## Target maximum zone-centre phonon frequency without LO shift in crystals of the NiAs type

We search 12 crystals of the NiAs type for a maximum zone-centre phonon frequency without LO shift of 270.5 cm⁻¹, within 6.0 cm⁻¹. One candidate is calculated at a time, with LDA in CP2K. For each candidate, the mean nearest-neighbour distance is known from earlier calculations. The table shows these values.

| candidate | mean nearest-neighbour distance (Å) |
|---|---|
| CoSe | 2.40 |
| NiAs | 2.40 |
| NiS | 2.32 |
| ZrTe | 2.89 |
| CoSb | 2.55 |
| MoP | 2.43 |
| CoBi | 2.63 |
| CdS | 2.70 |
| NiBi | 2.61 |
| NiSb | 2.54 |
| ZrSe | 2.71 |
| FeP | 2.25 |

For crystals of the NiAs type, earlier results link the two properties. Those with a larger mean nearest-neighbour distance mostly have a lower maximum zone-centre phonon frequency without LO shift. The next candidate is chosen on this basis. First we calculate ZrSe. The maximum zone-centre phonon frequency without LO shift is 234.0 cm⁻¹. The result is below the target. Next is NiBi, whose mean nearest-neighbour distance is smaller, at 2.61 Å. It gives 226.7 cm⁻¹. NiBi goes the wrong way. The mean nearest-neighbour distance alone does not decide the result. We continue. Since the result is too low, the search turns to NiSb, whose mean nearest-neighbour distance is smaller at 2.54 Å. Its result is 266.8 cm⁻¹. This crystal is the match. The search took three runs.